For Ta2O5 (Cmmm), I determine with vdW-DF2 calculations in SIESTA 5.4.2 the pressure at which the lattice parameter c comes to 3.9016 Å within 0.0010 Å. I could only run calculations at 0, 1.5, 3, 4.5 and 6 GPa, so the answer is restricted to these settings.

I start at 0 GPa and obtain 3.9195 Å. At this point my result was too high. It is known that pressure usually shortens the lattice parameters, so the next setting I chose was 1.5 GPa, and it yielded 3.9121 Å. A straight line through the last two runs reaches the target at about 3.6 GPa. The nearest available setting is 3 GPa, which gives 3.9048 Å. Since the previous step went the right way but not far enough, the next run is at 4.5 GPa. The result is 3.8976 Å. The search ended without a match. Between the adjacent settings 3 GPa and 4.5 GPa, the result passes through 3.9016 Å, but neither run falls within the tolerance. Of the two, 3 GPa comes closest with 3.9048 Å. Interpolating linearly, I estimate that the target corresponds to about 3.7 GPa.